At which biaxial strain in the (100) plane does the volume per atom of ScAlGa2O6 (Cm) reach 10.616 Å³, within 0.010 Å³? Calculations with MACE-MPA-0 in MACE 0.3.16 answer this. Calculations are available only at the following settings: -1.5, -0.75, 0, +0.75 and +1.5 %.

We start at -1.5 % and obtain 10.594 Å³. The value so far is too low. Since stretching a crystal usually gives it more volume, the next setting should lie on the side this indicates, so we try 0 %. It gives 10.708 Å³. One of the runs at -1.5 % and 0 % is above the target and the other below, so -0.75 %, between them, comes next. It gives 10.643 Å³. Neither -1.5 % nor -0.75 % reaches 10.616 Å³ within the tolerance, although the target lies between their results and no setting lies between them. We therefore report -1.5 %, with 10.594 Å³, as the closest. Linear interpolation suggests the target would be met at about -1.16 %.